**Search for a specified band gap among crystals of four elements**

Among 10 crystals of four elements, a crystal with a band gap of 2.518 eV within 0.100 eV is sought. The band gap is obtained for one candidate after another from r2SCAN calculations in VASP 6.6.1.

Earlier calculations provide the formation energy for each candidate. These values are given in the following table.

| candidate | structure | formation energy (eV/atom) |
|---|---|---|
| MgCdGe2As4 | I-4 | -0.26 |
| ZrHf2SiO8 | I-4m2 | -3.48 |
| CoPt2W2Si4 | P3m1 | 0.02 |
| YSc2InN4 | P2/m | -1.56 |
| AlIn7AsP7 | Pm | -0.40 |
| Al3InAs2P2 | P1 | -0.60 |
| KLiBi2O6 | R32 | -1.22 |
| TiTaPb2O6 | P4/mmm | -2.45 |
| Zr3TiS2O6 | Pm | -3.07 |
| Ca2Mg4Se3S3 | P2/m | -1.80 |

Earlier results for crystals of four elements show that those with a higher formation energy mostly have a smaller band gap. This guides the choice of the next candidate. The search begins with KLiBi2O6. Its band gap is calculated as 0.342 eV. To raise the result, the next crystal has a lower formation energy: Zr3TiS2O6, at -3.07 eV/atom. Its calculation gives 1.874 eV. With the result too low, a candidate with a lower formation energy is selected, namely ZrHf2SiO8 at -3.48 eV/atom. It yields 4.719 eV. After three runs, no untried candidate lies within the expected range of formation energy, which runs from -3.48 eV/atom to -3.07 eV/atom. The nearest value recorded was 1.874 eV, for Zr3TiS2O6. The search therefore ends here without a result.